I ask which of 10 crystals of space group Pmm2 that contain selenium has a formation energy of −0.20 eV/atom, within 0.04 eV/atom, and calculate the formation energy for one candidate at a time with PBEsol in VASP 6.6.1. For each candidate, the table gives its mean nearest-neighbour distance from earlier calculations.

\begin{tabular}{lr}
\hline
candidate & mean nearest-neighbour distance (Å) \\
\hline
KInSeO & 2.356 \\
Be3CdTe3Se & 2.379 \\
GeSnTeSe & 2.822 \\
RbCeSeO & 2.545 \\
Ge2SeS & 2.585 \\
MgCdSeS & 2.505 \\
Mg3CdTe2SeS & 2.583 \\
KGaSeO & 2.215 \\
KTlSeO & 2.415 \\
Na2Mg2SiSe & 2.756 \\
\hline
\end{tabular}

I choose candidates with the help of earlier results for crystals of space group Pmm2 that contain selenium: in these, the mean nearest-neighbour distance and the formation energy mostly rise together, so a larger mean nearest-neighbour distance points to a higher formation energy.

Beginning with Mg3CdTe2SeS, I get −0.88 eV/atom. The result stays under the target, so the next candidate should have a larger mean nearest-neighbour distance. For GeSnTeSe, with 2.822 Å, I get −0.21 eV/atom. This is the crystal I was looking for.